# Selecting from crystals of space group P6_3mc by Young's modulus

The target is a Young's modulus of 103.58 GPa, within 10.00 GPa. The candidates are 11 crystals of space group P6_3mc. Each is calculated in turn with PET-OMat-S in UPET. From earlier calculations we have the following volumes per atom.

```
candidate,volume per atom (Å³)
FeBC,7.775
VGaC2,12.100
ReBC,8.755
Zn2CdTe3,31.756
Zn2CdO3,13.840
TaNbCN,11.361
Al4As3P,22.823
Zn2CdS3,22.112
Na6ZnSe3S,24.407
CrAlMoC,12.340
Zn2CdSe3,25.654
```

For crystals of space group P6_3mc, volumes per atom and Young's moduli mostly move in opposite directions in earlier results. So a larger volume per atom points to a lower Young's modulus. The choice follows this rule. We start with Zn2CdTe3. The result is 46.73 GPa. This is too low. So a crystal with a smaller volume per atom comes next. That is Zn2CdSe3, with a volume per atom of 25.654 Å³. It gives 56.69 GPa. The value is too low. We choose Al4As3P, whose volume per atom is smaller, at 22.823 Å³. It returns 104.54 GPa. That is the crystal we wanted. The search took three runs.